At which biaxial strain in the (001) plane does the volume per atom of Cs2InAgCl6 (Fm-3m) come to 29.53 Å³, within 0.08 Å³? We answer this with PBEsol calculations in the unnamed code. The available settings are limited to 0, +1.5, +3 and +4.5 %.

The first result, at 0 %, is 27.99 Å³. So far the result is too low, and stretching a crystal usually gives it more volume. The search therefore moves to +3 %, giving 28.97 Å³.

A straight line through the last two results meets the target at about +4.7 %, so we run at the nearest available setting, +4.5 %, and get 29.58 Å³. The target, 29.53 Å³, is met within tolerance. Search complete.